### Matching a wanted Young's modulus among crystals that contain oxygen

I had 8 crystals that contain oxygen and wanted one with a Young's modulus of 210 GPa, give or take 5 GPa. Using SevenNet-0 in SevenNet, I calculated the Young's modulus for one candidate after another. The table below lists the formation energy for every candidate, taken from earlier calculations.

| candidate | structure | formation energy (eV/atom) |
|---|---|---|
| Li7TiO6 | R3 | -2.0692 |
| ZnIn4HgO8 | F-43m | -1.3807 |
| ZnSnO3 | R3c | -1.5602 |
| Mg2Cu3O5 | R3m | -1.3209 |
| Lu2Zr2O7 | Fd-3m | -3.4320 |
| LuSc2AlO6 | R3 | -3.4175 |
| Ba4Sn3PbO12 | Im-3m | -2.0967 |
| Ce2InO2 | I4/mmm | -2.4501 |

Earlier results for crystals that contain oxygen show that those with a higher formation energy mostly have a lower Young's modulus, and I used this to guide my choice.

I began with Mg2Cu3O5 and got 63 GPa.

That is too low, so next comes a crystal with a lower formation energy: LuSc2AlO6, with -3.4175 eV/atom. It gives 212 GPa.

This is the crystal I was looking for, and the search ends after two runs.